**Matching a required minimum direct gap within crystals of space group I4_1/amd**

We calculate the minimum direct gap of 9 crystals of space group I4_1/amd one by one with PBEsol in Quantum ESPRESSO until one lands within 0.10 eV of 1.39 eV. Earlier calculations give the mean nearest-neighbour distance of each candidate, as listed below.

```
candidate	mean nearest-neighbour distance (Å)
LiScO2	2.090
YVO4	1.805
TiSnO4	1.842
CaCr2O4	2.007
Li3GaN2	1.907
MgCrO4	1.718
CaLi4N2	2.016
YVS4	2.233
ZrCO4	1.523
```

Among crystals of space group I4_1/amd, those with a larger mean nearest-neighbour distance mostly have a smaller minimum direct gap, according to earlier results. We use this to choose the next candidate.

We start with Li3GaN2, which gives 1.68 eV. Too high. The next choice is CaCr2O4, with a larger mean nearest-neighbour distance of 2.007 Å, and it returns 1.45 eV. This crystal satisfies the target of 1.39 eV within the tolerance, and the search closes after two runs.